**Density screening of crystals that contain vanadium against a target value**

This section searches 14 crystals that contain vanadium for one with a density of 4.3 g/cm³ within 0.2 g/cm³. Each candidate's density is calculated in turn with PBE, using VASP 6.6.1. The candidates, with their previously known mean atomic masses, are these:

| candidate | mean atomic mass (u) |
|---|---|
| NbV2B2C (P-3m1) | 38 |
| VGe2Pb (R3m) | 101 |
| V2NiS4 (C2/m) | 41 |
| SrV2C2 (P4mm) | 43 |
| Ti2VAlO8 (I-4) | 25 |
| VW2Ge6 (C2/m) | 95 |
| VCo2MoSi2 (Fmm2) | 53 |
| TiVSi2 (P2_1/m) | 39 |
| ZrTi2V2N5 (Cm) | 36 |
| Cs2TaVS6 (Fm-3m) | 69 |
| TaVO4 (P2_1) | 49 |
| VH (rock salt) | 26 |
| VF2 (rutile) | 30 |
| Ta4VC5 (R-3m) | 83 |

For crystals that contain vanadium, previous results indicate that the density is mostly higher where the mean atomic mass is higher, and the search makes use of this. A first calculation, for VGe2Pb, returns 7.6 g/cm³. With the value above the target, a candidate with a lower mean atomic mass is needed, and Cs2TaVS6 (69 u) gives 5.0 g/cm³. Drawing a straight line through the two latest results gives a mean atomic mass of about 60 u. VCo2MoSi2, with 53 u, is the nearest of those remaining and gives 6.3 g/cm³. VCo2MoSi2 does not follow the expected trend: its result is further from the target. The mean atomic mass alone is therefore not a reliable guide, and the search carries on. Since the result is above the target, ZrTi2V2N5 is chosen next for its lower mean atomic mass of 36 u. Its result is 6.0 g/cm³. Since the result is above the target, Ti2VAlO8 is chosen next for its lower mean atomic mass of 25 u. Its result is 4.3 g/cm³. With this the search is complete after five runs: this is the crystal required.